Selecting a crystal with a prescribed elastic constant C44 from crystals that contain lead

This section searches 11 crystals that contain lead for an elastic constant C44 of 19.59 GPa, with a tolerance of 2.00 GPa. Each candidate is calculated in turn with MACE-MPA-0 using MACE. For each candidate, the volume per atom is known from earlier calculations and is given below.

| candidate | structure | volume per atom (Å³) |
|---|---|---|
| Li4HgRh2Pb | R3m | 16.301 |
| ZrNbPb2O6 | P4/m | 14.243 |
| Ga4SiPb | R3m | 22.003 |
| Pt4GePb | P-6m2 | 17.253 |
| Ba2Zr3PbO9 | P4/mmm | 15.253 |
| ZrHfNbPb3O9 | P3m1 | 14.786 |
| HgRu4Pb | P-6m2 | 16.459 |
| Mn2AlGaPb2 | P4mm | 20.019 |
| NbPbO3 | cubic perovskite | 13.952 |
| MgSn2PbO6 | R3 | 13.351 |
| Si3PbC4 | P3m1 | 12.412 |

For crystals that contain lead, earlier results indicate that the volume per atom and the elastic constant C44 mostly move in opposite directions: a larger volume per atom tends to accompany a smaller value of elastic constant C44. The choice of candidates follows this.

The search starts with MgSn2PbO6, whose elastic constant C44 comes out as 33.66 GPa. This result is too high, so the next candidate has a larger volume per atom: Ba2Zr3PbO9, with 15.253 Å³. It gives 67.33 GPa. The calculation for Ba2Zr3PbO9 did not bring the result closer to the target, which shows that factors other than the volume per atom play a part. The search goes on. Because the result is too high, Ga4SiPb is calculated next. Its volume per atom of 22.003 Å³ is larger, and it yields 13.74 GPa. The result lies below the target. The search therefore moves to Mn2AlGaPb2, whose volume per atom is smaller at 20.019 Å³, and obtains 20.70 GPa. This is the crystal that was looked for, and the search ends.